This experiment searches 10 crystals of four elements for a minimum direct gap of 0.697 eV, allowing 0.030 eV either way. Each candidate is calculated separately with rev-vdW-DF2, using Quantum ESPRESSO 7.5.

The mean atomic mass of each candidate is already known and is listed below.

| candidate | structure | mean atomic mass (u) |
|---|---|---|
| LaGe2SbTe5 | P3m1 | 116.0 |
| PtSnP2Se6 | C2 | 85.0 |
| Bi6Te3Se4S2 | P-1 | 134.4 |
| Ga4TeSe2S | Cm | 74.6 |
| Sn8Te2Se3S3 | Pm | 96.1 |
| ZnGe2Sn3O6 | P4mm | 55.2 |
| Zn2Ge3Sn3O8 | P4mm | 52.0 |
| MgSnP2S6 | C2 | 39.7 |
| Ge3SnSe2S2 | Imm2 | 69.8 |
| SnPb4TeSe4 | R3m | 139.1 |

A guide for the search comes from earlier results for crystals of four elements. Within this group, a higher mean atomic mass mostly goes with a smaller minimum direct gap.

We start with MgSnP2S6. Its minimum direct gap comes out as 2.052 eV. Since the value is too high, the next crystal should have a higher mean atomic mass. The choice is Bi6Te3Se4S2, at 134.4 u, and it yields 0.699 eV. The result matches the target of 0.697 eV within the tolerance, and this crystal is the one sought. The search ends after two runs.